At which pressure does the minimum direct gap of ZnS (P6_3mc) reach 3.985 eV, within 0.010 eV? We answered this with calculations using PBEsol0 in the unnamed plane-wave code. The geometries used here come from earlier relaxations with PBE. The available runs are restricted to 0, 1.5, 3 and 4.5 GPa, and intermediate settings were not computed.

Starting at 0 GPa, we obtain 3.788 eV. With the first run at an extreme setting giving too low a value, there was only one way to go, and 1.5 GPa was run next, giving 3.889 eV.

A linear estimate from the last two runs points to about 2.9 GPa. We used 3 GPa, as near to this as possible, and found 3.983 eV. This lies within the tolerance around the target of 3.985 eV, so the search ends after three runs.